Selection of crystals that contain silicon by maximum zone-centre phonon frequency without LO shift

Among 13 crystals that contain silicon, one with a maximum zone-centre phonon frequency without LO shift of 325.7 cm⁻¹, within 20.0 cm⁻¹, was sought. Each candidate was calculated in turn with PET-MAD-S 1.6 in UPET. Values of the bulk modulus were available from earlier calculations for all candidates. They are collected in the table below.

\begin{tabular}{lrr}
\hline
candidate & structure & bulk modulus (GPa) \\
\hline
Si5GeSnC5 & Pm & 168 \\
Hf3SiSe8 & C2/m & 63 \\
TiNbMo2Si4 & Pmm2 & 167 \\
Si5Ge8Pb3 & Pmm2 & 61 \\
TaW3Si3Ge & Pmm2 & 196 \\
Si2Ge2SnC & P3m1 & 86 \\
VW2Si3Ge3 & Cm & 179 \\
Zr3WSi4 & Pm & 158 \\
CdSiBi2 & P3m1 & 38 \\
WSi3C4 & P3m1 & 224 \\
YNbSi2 & Pmn2\_1 & 118 \\
CdCu2SiTe4 & Aem2 & 49 \\
HfPtSi2 & Pmn2\_1 & 160 \\
\hline
\end{tabular}

Candidates were chosen using a trend seen in earlier results for crystals that contain silicon, where a higher bulk modulus mostly came with a higher maximum zone-centre phonon frequency without LO shift. The search began with YNbSi2, whose maximum zone-centre phonon frequency without LO shift came out as 388.0 cm⁻¹. The result was above the target, and the next candidate was chosen with a lower bulk modulus. This was Si2Ge2SnC (86 GPa), which gave 741.9 cm⁻¹. Against expectation from the bulk modulus, the result for Si2Ge2SnC moved away from the target. The search continued with other candidates. Being too high, this pointed to a crystal with a lower bulk modulus. The choice was CdSiBi2, with 38 GPa, and it gave 313.3 cm⁻¹. This crystal met the target of 325.7 cm⁻¹ and was therefore the one sought.